# Selection by density of states near the Fermi level from crystals of space group Pmmn

The search covers 12 crystals of space group Pmmn. Density of states near the Fermi level is calculated successively with PBE in VASP until a value within 0.040 states/eV per atom of 0.284 states/eV per atom is found. The calculations use structures previously relaxed with PBEsol.

Mean atomic mass of the candidates, known in advance:

| candidate | mean atomic mass (u) |
|---|---|
| Co3Ag | 71.2 |
| Hg2TeS | 140.2 |
| ZrTiC2 | 40.8 |
| NiSi | 43.4 |
| HfNbSi2 | 81.9 |
| NiPtGe | 108.8 |
| ZrHfSi2 | 81.5 |
| PtIr | 193.7 |
| HfTaSi2 | 103.9 |
| RuB2 | 40.9 |
| Ni3Ru | 69.3 |
| Ti2CN | 30.4 |

Among crystals of space group Pmmn, a higher mean atomic mass has mostly gone with a higher density of states near the Fermi level in earlier results, and the search uses this.

For HfNbSi2, the first candidate, the calculation gives 0.418 states/eV per atom. The value is too high. Ni3Ru, whose mean atomic mass is lower at 69.3 u, is calculated next and gives 1.803 states/eV per atom. Ni3Ru does not follow the rule of thumb: its result lies further from the target. Mean atomic mass alone does not determine the outcome. Since the value is above the target, Ti2CN is chosen for its lower mean atomic mass (30.4 u). Result: 0.288 states/eV per atom. The crystal sought has been found, after three runs.